## Finding the biaxial strain in the plane normal to [111] that gives BaZrO3 (cubic perovskite) the band gap we want

We now use the unnamed code and PBE to find out at what biaxial strain in the plane normal to [111] the band gap of BaZrO3 (cubic perovskite) comes to 3.15 eV, allowing a tolerance of 0.01 eV. Each calculation has to use one of the settings listed here: -2.5, -1.5, -1, -0.5 and 0 %.

Starting at -0.5 %, we obtain 3.17 eV. This is above the target. To see which way to move, we need a second run, so we try -1 % and get 3.15 eV. This lies within the tolerance, so the search is finished after two runs.